Progress on finding the pressure that gives Ga3InBiAs3 (Amm2) the wanted lattice parameter c

The question for this part of the work was at what pressure the lattice parameter c of Ga3InBiAs3 (Amm2) comes to 11.91 Å, within 0.01 Å. We answered it with SevenNet-0 calculations in SevenNet. The calculations could only be carried out at 0, 1, 2, 3 and 4 GPa, so the answer has to be read from these settings.

The first run, at 0 GPa, gave 12.17 Å.

Since pressure usually shortens the lattice parameters, and the value found so far was too high, the search shifted to 1 GPa, where the result was 12.10 Å.

The last two runs, joined by a straight line, point to about 3.7 GPa. At 4 GPa, the nearest setting we could use, the calculation gave 11.91 Å.

The run at 4 GPa gave 11.91 Å, which satisfies the target of 11.91 Å. In total the search took three runs.

The runs discussed in this report are summarised below, arranged in the order in which they were performed.

| pressure (GPa) | c (Å) |
|---|---|
| 0 | 12.17 |
| 1 | 12.10 |
| 4 | 11.91 |